The goal is the strain along [110] under uniaxial stress at which W7Mo (P-4m2) has a density of 18.117 g/cm³, to within 0.020 g/cm³. Each run uses PBEsol in VASP. The choice of setting is limited to -3, -1.5, 0, +1.5 and +3 %.

At +1.5 %, the result is 17.939 g/cm³. So far the result is too low. We know that stretching a crystal usually lowers its density. That points to −1.5 %, which gives 18.113 g/cm³. That is within the tolerance, so no further run is needed. Total: two runs.